# Finding the biaxial strain in the (100) plane that gives BaSrHf2O6 (Pmm2) the wanted density

At which biaxial strain in the (100) plane does the density of BaSrHf2O6 (Pmm2) reach 7.37 g/cm³, within 0.02 g/cm³? We answer this with calculations using PBE in Quantum ESPRESSO. The available settings are 0, +1, +2 and +3 %, and runs can only be done at these values.

At 0 %, the first calculation gives 7.71 g/cm³.

So far the value is too high. Here some physics helps: stretching a crystal usually lowers its density. Following that, we try +1 % and get 7.59 g/cm³.

A linear estimate based on the last two runs points to about +2.8 %. At +3 %, the nearest available setting, the result is 7.37 g/cm³.

Good, that lies within the tolerance of the target value. The search ends here.

For an overview, the following table collects all the runs in the order they were carried out.

| strain (%) | density (g/cm³) |
|---|---|
| 0 | 7.71 |
| 1 | 7.59 |
| 3 | 7.37 |